The question was which of 12 crystals that contain molybdenum had a Debye temperature of 604.3 K, within 10.0 K. We calculated the Debye temperature one candidate at a time, with PET-MAD-S 1.6 in UPET.

The table shows the mean nearest-neighbour distance of the candidates, as found in earlier calculations.

```
candidate    structure  mean nearest-neighbour distance (Å)
Ta2W2Mo           I4mm                                 2.76
NbMoCN            P3m1                                 2.19
VMo2N3             R32                                 2.13
TiNb2MoN4        P-6m2                                 2.16
Nb5MoAs3C3        P3m1                                 2.34
Ti3Al2Mo3C4      P-3m1                                 2.22
VZn6Mo          P4/mmm                                 2.67
TiW2MoGe8           Pm                                 2.60
VMoC2           P4/mmm                                 2.13
TaMo2             Fmmm                                 2.72
HfTiWMoSi4        Pmm2                                 2.61
Ta2MoN3          P-6m2                                 2.20
```

Among crystals that contain molybdenum, a larger mean nearest-neighbour distance had mostly gone with a lower Debye temperature in earlier results. We used this to choose.

1. The search began with VMo2N3, which gave 660.9 K.
2. The result was above the target. We chose Ti3Al2Mo3C4, whose mean nearest-neighbour distance was larger at 2.22 Å. It gave 603.6 K.

That result lay within the tolerance. This was the crystal looked for, found after two runs.